The biaxial strain in the (10-10) plane is varied until the in-plane stress of CoNiSi4 (R-3m) lies within 0.2 GPa of 1.9 GPa. The in-plane stress is obtained with SevenNet-l3i5 in SevenNet. Only the settings -1, -0.5, +0.5 and +1 % are available for calculation.

A first calculation at +0.5 % gives 0.9 GPa.

The search has so far given a value that is too low. We used the fact that more stretching needs more tensile stress to choose the next setting. That setting is +1 %. The result is 1.8 GPa.

The deviation from 1.9 GPa is within the tolerance. In total, the search took two runs.